To determine the share of P replaced by Sb that gives GaBP2 (P-4m2) a volume per atom of 19.2 Å³ (within 0.4 Å³), I performed calculations with PET-OMat-S in UPET. The available data are limited to the settings 0, 25, 50, 75 and 100 %.

At 100 %, the starting point, the result is 23.8 Å³.

I began at one end of the range of settings, and the result there was too high. All remaining candidates lie on the opposite side, so the second run uses 50 %. It gives 19.3 Å³.

This lies within the tolerance of the target, so I end the search here, after two runs.